The biaxial strain in the (11-20) plane is sought at which CoPdSO (R3m) has a volume per atom of 12.380 Å³, within 0.030 Å³, using calculations with PET-MAD-S 1.6 in UPET. Runs could be performed at -2, -1, 0, +1 and +2 % and at no other settings.

The search starts at 0 %, which gives 12.649 Å³. The value so far is too high. Since stretching a crystal usually gives it more volume, the next setting is -2 %, which gives 12.382 Å³. This meets the target: at -2 % the value is 12.382 Å³, after two runs in all.